Adjusting biaxial strain in the (100) plane to reach a set density for Ta5WN3 (Cm)

For Ta5WN3 (Cm), the biaxial strain in the (100) plane giving a density of 16.43 g/cm³ within 0.03 g/cm³ is sought by calculation (r2SCAN, VASP 6.6.1). Only the following settings are open for runs: -3, -2, -1 and 0 %.

Starting at 0 %, the result is 15.86 g/cm³. The value is too low. Stretching a crystal usually lowers its density, so the search moves to −1 %, which gives 16.05 g/cm³.

The last two runs, joined by a straight line, put the target near −3.0 %. At −3 %, the nearest setting, the result is 16.44 g/cm³. The target was 16.43 g/cm³, and this result is within tolerance. Done.